This study seeks the isotropic strain that brings the pressure of CdSe (zinc blende) to −3.2 GPa, within 0.1 GPa, by means of LDA calculations with the unnamed code. Runs could be performed exclusively at -3, -2.5, -2, -1.5, -1, -0.5, +0.5, +1, +1.5, +2, +2.5 and +3 %, and no intermediate settings were considered.

The first run, at −3 %, gives 6.6 GPa. The current value is too high. As compressing the lattice raises the pressure, the appropriate next setting is +0.5 %, for which the calculation returned −0.8 GPa. The straight line through the preceding two runs meets the target at roughly +1.64 %. At the nearest available setting, +1.5 %, the result is −2.3 GPa. From a linear estimate through the last two points, the target is expected near +2.10 %. We therefore run at +2 %, the closest available setting, and obtain −3.0 GPa. The change was in the correct direction yet insufficient. Continuing to +3 % yields −4.2 GPa. As the target falls between the values at +2 % and +3 %, the next calculation is performed at +2.5 %, returning −3.6 GPa. With the target of −3.2 GPa falling between the results for +2 % and +2.5 %, and no further setting available between them, the search ends without a result inside the tolerance. The nearest value, −3.0 GPa, is obtained for +2 %. By linear interpolation, the target would correspond to approximately +2.17 %.